At which biaxial strain in the (001) plane does the maximum zone-centre phonon frequency without LO shift of Hf3PbO8 (Immm) come to 803 cm⁻¹, within 5 cm⁻¹? This is determined from r2SCAN calculations carried out in the unnamed code. The set of settings at which runs are possible is limited to -3, -2, -1 and 0 %.

The first run, at 0 %, gives 770 cm⁻¹. The search began at an extreme of the available settings. The value obtained there was too low, which leaves only settings on one side. Of these, -1 % is taken next and gives 789 cm⁻¹. The straight line through the two most recent results meets the target at roughly -1.7 %. At -2 %, the nearest setting that can be used, the calculation gives 813 cm⁻¹. The target, 803 cm⁻¹, lies between the results for -2 % and -1 %, which are neighbouring settings, but neither result is within the tolerance. The closest is -2 %, with 813 cm⁻¹. A linear interpolation between the two results reaches the target at about -1.6 %.